**Searching crystals of space group Cmmm for a given formation energy**

The question addressed here is which of 14 crystals of space group Cmmm reaches a formation energy of −3.18 eV/atom, allowing a deviation of 0.10 eV/atom. Candidates were calculated singly with LDA in VASP 6.6.1.

Values of the mean nearest-neighbour distance from earlier calculations are available for all candidates and are shown in the table.

| candidate | mean nearest-neighbour distance (Å) |
|---|---|
| Sc7AlN8 | 2.17 |
| NbMoSi4 | 2.63 |
| SnTeO4 | 2.08 |
| NaLiTa2O6 | 2.05 |
| VMnS4 | 2.22 |
| NbV2W3 | 2.61 |
| LiLa4CuO8 | 2.11 |
| In3Ni2Ag | 2.62 |
| Hf2W | 2.79 |
| Mn3Co | 2.35 |
| NbW5 | 2.72 |
| CuRh | 2.52 |
| MoTe3O12 | 1.88 |
| ZrHfO4 | 2.07 |

Earlier results for crystals of space group Cmmm show that those with a larger mean nearest-neighbour distance mostly have a higher formation energy. This tendency guides the choice of the next candidate.

Starting with NbMoSi4, the result is −0.55 eV/atom.

To lower the result, a candidate with a smaller mean nearest-neighbour distance is needed. ZrHfO4, at 2.07 Å, gives −3.87 eV/atom.

Linear estimate from the last two results: a mean nearest-neighbour distance of about 2.19 Å. The closest remaining candidate is Sc7AlN8, at 2.17 Å. It gives −2.19 eV/atom.

Linear estimate from the last two points: target at a mean nearest-neighbour distance of about 2.11 Å. Closest remaining candidate: LiLa4CuO8, at 2.11 Å. Result: −3.17 eV/atom.

With −3.17 eV/atom, LiLa4CuO8 reaches the target of −3.18 eV/atom after four runs.